This search asks which of 8 crystals of four elements reaches a longitudinal speed of sound of 9.0 km/s, within 0.1 km/s. We use MACE-MPA-0 in MACE 0.3.16 and calculate one candidate at a time. The table below lists the mean nearest-neighbour distance for each candidate, taken from earlier calculations.

| candidate | structure | mean nearest-neighbour distance (Å) |
|---|---|---|
| Zr2HfVS8 | C2/m | 2.477 |
| CrAlWC | P6_3mc | 2.182 |
| AlNiCuRh | Pmm2 | 2.516 |
| Mg4TiSiO8 | F-43m | 1.853 |
| HfNbPb2O6 | Fm-3m | 2.226 |
| MnCoNiPd | Pmm2 | 2.517 |
| ScNb2AlO8 | Cm | 1.919 |
| Cs2NaMoF6 | Fm-3m | 2.369 |

Among crystals of four elements, earlier results show that the longitudinal speed of sound is mostly lower when the mean nearest-neighbour distance is larger. This guided which candidate we tried.

We begin the search with AlNiCuRh and obtain a longitudinal speed of sound of 5.4 km/s.

We need to bring the value up, so the next crystal should have a smaller mean nearest-neighbour distance. We pick ScNb2AlO8 (1.919 Å) and get 7.6 km/s.

Since we are below the target, we look for a smaller mean nearest-neighbour distance. For Mg4TiSiO8 it is 1.853 Å, and the result is 9.0 km/s.

That matches the target of 9.0 km/s, and so this crystal is the one sought. The search took three runs in total.